Among 10 crystals of space group Cm, we are looking for one whose effective hole mass is 0.68 mₑ, to within 0.03 mₑ. Each candidate is calculated in turn with GLLB-SC in GPAW. The atomic positions and cell shapes were relaxed in advance, using PBE+D3(BJ). The table below gives the minimum direct gap for each candidate, taken from earlier calculations.

\begin{tabular}{lr}
\hline
candidate & minimum direct gap (eV) \\
\hline
AlInSe2 & 2.086 \\
W4TeS7 & 1.903 \\
Ga2TeSe & 1.300 \\
WMo4S10 & 1.673 \\
Mo3SeS5 & 1.772 \\
W2MoTeS5 & 1.933 \\
Mo2TeSe3 & 1.418 \\
W2SeS3 & 1.914 \\
Bi2Sb2Te4SeS & 0.690 \\
MgPbBr2Cl2 & 5.622 \\
\hline
\end{tabular}

When choosing among crystals of space group Cm, it helps that a larger minimum direct gap has mostly gone with a larger effective hole mass in earlier results for such crystals. We let this guide the search. The first candidate is W2MoTeS5, and its effective hole mass comes out at 0.83 mₑ. The value lies above the target, so we turn to Ga2TeSe, whose minimum direct gap of 1.300 eV is smaller. It comes out at 0.35 mₑ. From a straight line through the previous two results, the target should sit at a minimum direct gap near 1.735 eV. The best match left is Mo3SeS5, whose minimum direct gap is 1.772 eV, and it gives 0.76 mₑ. Joining the last two results with a straight line points to a minimum direct gap of about 1.680 eV. Among the remaining crystals, WMo4S10 is closest with 1.673 eV. It yields 0.69 mₑ. This is the crystal that meets the target, found after four runs.